# Crystals that contain lead: locating a crystal with a chosen maximum zone-centre phonon frequency without LO shift

This search covers 12 crystals that contain lead. We seek a maximum zone-centre phonon frequency without LO shift of 968.2 cm⁻¹ within 20.0 cm⁻¹. Each candidate is calculated in turn with PET-OMat-S in UPET.

Earlier calculations give the volume per atom of each candidate:

| candidate | volume per atom (Å³) |
|---|---|
| CaFe2PbO6 (P4/mmm) | 11.69 |
| Cd2Pb3Se2S3 (R3m) | 25.57 |
| La2SnPbS6 (P2_1/c) | 25.77 |
| Si4Ge5Pb (Cm) | 23.83 |
| Si6PbC (P1) | 19.11 |
| Pb5Se3S2 (R-3m) | 28.81 |
| LaPb2BiO6 (R-3) | 17.18 |
| Cd2Pb2SeS3 (P3m1) | 31.78 |
| GeSnPb (Imm2) | 34.46 |
| Si4GePbN8 (I-4) | 11.23 |
| SnPbTeS (Pmmn) | 30.01 |
| Si3Sn4Pb (Pmm2) | 30.58 |

Among crystals that contain lead, those with a larger volume per atom mostly have a lower maximum zone-centre phonon frequency without LO shift, according to earlier results. The search uses this trend.

We start with Si6PbC. It gives 721.1 cm⁻¹. Since the value is too low, we try Si4GePbN8. Its volume per atom of 11.23 Å³ is smaller. The result is 954.9 cm⁻¹. The tolerance is met. The search is complete after two runs.